### Finding a crystal with a given minimum direct gap among crystals of space group I-4m2

We look for a crystal with a minimum direct gap of 1.84 eV, within 0.20 eV, among 13 crystals of space group I-4m2. Each candidate is calculated separately with r2SCAN, using the unnamed code.

The mean atomic mass is already known for each candidate and is listed in the following table.

| candidate | mean atomic mass (u) |
|---|---|
| Li2YInO4 | 35.2 |
| Al2In3N5 | 46.8 |
| Li2ScInO4 | 29.7 |
| ZnCd4Te4Se | 110.4 |
| NbGaO4 | 37.8 |
| Ti2SiGeO8 | 27.0 |
| LuScAs2O8 | 41.5 |
| ZrHfS4 | 66.3 |
| ZnCd2Se2S | 80.0 |
| Zr2SiGeO8 | 34.3 |
| Zn3TeS2 | 64.6 |
| MgCd2Se2S | 73.2 |
| Hf2SiGeO8 | 48.8 |

Among crystals of space group I-4m2, a higher mean atomic mass has mostly gone together with a smaller minimum direct gap in earlier results, and the search uses this as a guide. The search starts with Zr2SiGeO8. Its calculated minimum direct gap is 5.45 eV. As the result exceeds the target, we turn to a crystal with a higher mean atomic mass, namely ZnCd2Se2S (80.0 u), which yields 1.32 eV. Joining the last two results with a straight line points to a mean atomic mass of about 74.2 u. Among those still untried, MgCd2Se2S (73.2 u) is nearest, and its result is 1.85 eV. This crystal is therefore the one that was looked for, and the search ends here.